# The band gap of ZrTiSnSe6 (single layer) as a function of biaxial strain in its plane

Calculations with HSE06, done in VASP, are used to find the biaxial strain in its plane at which the band gap of ZrTiSnSe6 (single layer) comes to 0.88 eV, within a tolerance of 0.01 eV. The structures used here come from an earlier relaxation with r2SCAN. For reference, the available settings are -1.2, 0, +1.2 and +2.4 %, and no others.

We begin at +1.2 %, which gives 1.05 eV.

This is too high. One run does not show which way to go, so a second run is made at -1.2 %. It gives 0.88 eV. That is close enough to the target of 0.88 eV, and the search stops here.